## Finding the pressure that gives MgSnPbBr6 (P312) a chosen minimum direct gap

For MgSnPbBr6 (P312), a minimum direct gap of 1.71 eV is targeted, with a tolerance of 0.02 eV. The pressure is varied, and each setting is calculated with LDA in SIESTA 5.4.2. The available runs cover the settings 0, 2, 4, 6 and 8 GPa. No other setting can be run.

The initial setting is 0 GPa. It gives 1.86 eV. The first run was made at an extreme setting. Its result was too high. This left only the settings on one side as candidates. The next choice was 2 GPa, which gave 1.79 eV.

The last two runs suggest, by a linear estimate, a setting of about 4.3 GPa. The closest available one is 4 GPa. It gives 1.72 eV. This result lies within the tolerance, so the search ends here.